Screening boron-doped crystals that contain nitrogen for a target change in volume per atom

This section follows a search through 15 boron-doped crystals that contain nitrogen for a change in volume per atom of -1.108 %, with a tolerance of 0.100 %, where each candidate was calculated in turn with r2SCAN in VASP 6.6.1. For each candidate, the distance to the site's neighbours is already known from previous calculations and is shown below.

| candidate | crystal structure | defect | mean distance to neighbours (Å) |
|---|---|---|---|
| MgSiN2 | Pna2_1 | B-doped, cell of 32 atoms | 1.61 |
| V2CN | P4/mmm | B-doped, cell of 32 atoms | 2.11 |
| Si5GeN8 | Cc | B-doped, cell of 28 atoms | 1.60 |
| Hf4CN3 | Pm-3m | B-doped, cell of 32 atoms | 2.28 |
| HfTi2CN2 | I4/mmm | B-doped, cell of 30 atoms | 2.22 |
| Hf2Ti2CN3 | P4/mmm | B-doped, cell of 32 atoms | 2.23 |
| ZrTi2CN2 | I4mm | B-doped, cell of 30 atoms | 2.25 |
| ZrTiCN | P4mm | B-doped, cell of 32 atoms | 2.24 |
| SiGe5N8 | R-3m | B-doped, cell of 28 atoms | 1.73 |
| Sr2SiCN4 | C2/m | B-doped, cell of 32 atoms | 1.33 |
| Hf3CN2 | P2/m | B-doped, cell of 24 atoms | 2.29 |
| HfTiCN | P4mm | B-doped, cell of 32 atoms | 2.21 |
| Zr3CN2 | P-6m2 | B-doped, cell of 36 atoms | 2.35 |
| Ti4CN3 | R-3m | B-doped, cell of 32 atoms | 2.16 |
| Si3Ge3N8 | Imm2 | B-doped, cell of 28 atoms | 2.00 |

Since earlier results for boron-doped crystals that contain nitrogen mostly pair a larger distance to the site's neighbours with a larger change in volume per atom, candidates were chosen with this in mind. B-doped Hf3CN2 is taken first, and its change in volume per atom comes to 1.675 %. Since the result lies above the target, the next candidate has a smaller distance to the site's neighbours. It is B-doped SiGe5N8, at 1.73 Å, and it gives -3.286 %. Drawing a straight line through the last two points gives a distance to the site's neighbours of roughly 1.98 Å for the target, and the nearest remaining candidate, B-doped Si3Ge3N8 (2.00 Å), yields -1.150 %. This is the crystal that was sought, and the search ends here.